### Sheets that contain tantalum: search for a given density of states near the Fermi level

To find which of 13 sheets that contain tantalum reaches a density of states near the Fermi level of 0.24 states/eV per atom within 0.01 states/eV per atom, we ran r2SCAN calculations in the unnamed plane-wave code, one candidate at a time.

The table below lists the mean nearest-neighbour distance of each candidate, taken from earlier calculations.

| candidate | mean nearest-neighbour distance (Å) |
|---|---|
| TaSnSe4 | 2.6188 |
| TiTaMo2Se8 | 2.5445 |
| TaSbBr | 2.7440 |
| TaWMo2Se8 | 2.5420 |
| TaMo3S8 | 2.4118 |
| TaWSe2S2 | 2.4668 |
| TaMo3Se8 | 2.5384 |
| TaWTe3S | 2.5741 |
| Ta2W2MoS10 | 2.4181 |
| TaNbMo2Se8 | 2.5549 |
| TaSnS4 | 2.4888 |
| TaFeSe4 | 2.4466 |
| TaMoSe4 | 2.5556 |

We used a trend from earlier results for sheets that contain tantalum: those with a larger mean nearest-neighbour distance mostly have a higher density of states near the Fermi level. We started with TaMo3Se8, which gave 0.36 states/eV per atom. The value was above the target. We moved to a smaller mean nearest-neighbour distance and took Ta2W2MoS10 (2.4181 Å), which gave 0.30 states/eV per atom. Too high. The next candidate, TaMo3S8, had a smaller mean nearest-neighbour distance of 2.4118 Å and came out at 0.24 states/eV per atom. This was the crystal we were looking for, so the search ended after three runs.